Which of 17 crystals of space group Cm has a shear modulus of 82.2 GPa, within 5.0 GPa? The shear modulus is calculated with PET-OMat-S in UPET 0.3.1, one candidate at a time. The volume per atom of every candidate is already known from earlier calculations. The table lists these values.

| candidate | volume per atom (Å³) |
|---|---|
| CrFe10W | 10.99 |
| HfNb5C5 | 12.60 |
| InB5P6 | 13.79 |
| Hg2SeS | 28.90 |
| GaIn3Sb4 | 34.88 |
| Zr2HfTiN4 | 11.46 |
| NaLi3Ge8N12 | 11.74 |
| Pb4Se5S3 | 28.89 |
| Zn3HgSe2S2 | 23.49 |
| MgZnCd4Te6 | 34.82 |
| ZnBe2CdTeSe3 | 23.00 |
| Cd2Hg3Te4Se | 35.37 |
| SiGe4C | 19.53 |
| Al3In3P2N4 | 15.94 |
| Ta2CrW3C6 | 10.52 |
| K4Na2Al2As3P | 27.48 |
| HfNbAs4 | 19.35 |

Among crystals of space group Cm, a larger volume per atom mostly goes with a lower shear modulus, as earlier results show. The search uses this to pick candidates.

The calculation for MgZnCd4Te6, the first candidate, gives 13.9 GPa.

Below the target: the next choice is Zn3HgSe2S2, with a smaller volume per atom of 23.49 Å³, giving 23.9 GPa.

Too low, so we move to a smaller volume per atom. For InB5P6, with 13.79 Å³, the result is 85.4 GPa.

This is the crystal sought. It was found after three runs.